This section describes a search for the biaxial strain in the (0001) plane at which the calculated volume per atom of Si4Ge (R3m) equals 20.53 Å³ within 0.05 Å³. All runs used PBEsol as implemented in VASP 6.6.1. Runs are available at -1.5, -0.75, 0, +0.75 and +1.5 % and at no other settings.

A calculation at -1.5 % gives a value of 20.04 Å³. The current value is too low. As stretching a crystal usually gives it more volume, the appropriate next setting is 0 %, and this yields 20.52 Å³. This lies within the tolerance, and the search ends here.